This search looks for the thickness of a film with (110) faces at which GaSb (zinc blende) has a minimum direct gap of 0.677 eV, within 0.030 eV. Each run uses LDA in Quantum ESPRESSO. Runs are available only at 4.3, 8.6, 12.8 and 17.1 Å.

Run one is at 17.1 Å and gives 0.531 eV. The starting setting was the most extreme one available. Its value fell short of the target. Settings on the far side do not exist, so the search moved the other way. With 8.6 Å, the value is 0.956 eV.

The target lies between the results at 8.6 Å and 17.1 Å. The next run is at 12.8 Å, between them. It gives 0.664 eV. The target of 0.677 eV is reached within the tolerance. The search ends here after three runs.